Which biaxial strain in the (0001) plane brings the mean nearest-neighbour distance of Ag (hcp) to 2.81 Å within 0.01 Å? Runs with LDA in VASP answer this. We can only run the calculations at -3, -2, -1 and 0 %.

A first calculation at 0 % returns 2.83 Å. So far the result is too high. We know that stretching a crystal usually moves its atoms apart. This points to −2 %, which gives 2.78 Å. A straight line through the last two points gives about −0.8 %. The nearest available setting is −1 %. It yields 2.81 Å. The value is close enough. The search ends after three runs.